# Finding the pressure that gives TaC (rock salt) the wanted Debye temperature

Our question is this: which pressure brings the Debye temperature of TaC (rock salt) to 491.9 K, to within 0.5 K? To find out, we run calculations with PET-OMAD-S in UPET 0.3.1. We can only run the calculations at the following settings: 0, 2.5, 5 and 7.5 GPa. Values in between are not available.

Our first run is at 0 GPa. It gives 488.4 K.

Here is what we know so far: the first run used the end of the range, and its value is too low. The remaining settings all lie on one side of it. Trying 2.5 GPa next, we get 492.0 K. This falls within the tolerance, so the search is finished.